This memo sets out a search for the share of Zn replaced by Cd giving Mg2Zn4Se5S (P3m1) a density of 4.75 g/cm³ within 0.02 g/cm³, using PET-OMAD-S calculations in UPET 0.3.1. For this study, calculations are possible at 0, 25, 50, 75 and 100 % and at no other setting.

A first calculation at 25 % yields 4.53 g/cm³. This is too low, and a single run does not show which way to go, so a second run was made at 0 %. It gives 4.43 g/cm³. The last two runs, joined by a straight line, point to about 80 %. The run at 75 %, the nearest available, gives 4.69 g/cm³. A straight line through the last two runs reaches the target at about 92 %. The nearest available setting is 100 %, which gives 4.76 g/cm³. The value falls within tolerance, which concludes the search after four runs.

The table below lists each run in turn, from first to last.

| share replaced (%) | density (g/cm³) |
|---|---|
| 25 | 4.53 |
| 0 | 4.43 |
| 75 | 4.69 |
| 100 | 4.76 |